In this example we wanted to know at which share of Ga replaced by In the lattice parameter c of GaAlN2 (Cm) reached 5.39 Å, within 0.01 Å. We answered this with PBE calculations in VASP 6.6.1. We restricted ourselves to 0, 33.3, 66.7 and 100 %, because no calculations could be carried out at any other setting.

Our first run was at 33.3 %. It gave 5.22 Å. Too low. One run did not tell us the direction, so we made a second one at 0 % and got 5.14 Å. Because the last step went the wrong way, we turned around and tried 66.7 %. The result was 5.29 Å. Still short of the target, we kept going in the same direction to 100 %. The result was 5.39 Å. That was close enough, and the search ended here.

The following table summarizes each run described above, from the first to the last.

| share replaced (%) | c (Å) |
|---|---|
| 33.3 | 5.22 |
| 0 | 5.14 |
| 66.7 | 5.29 |
| 100 | 5.39 |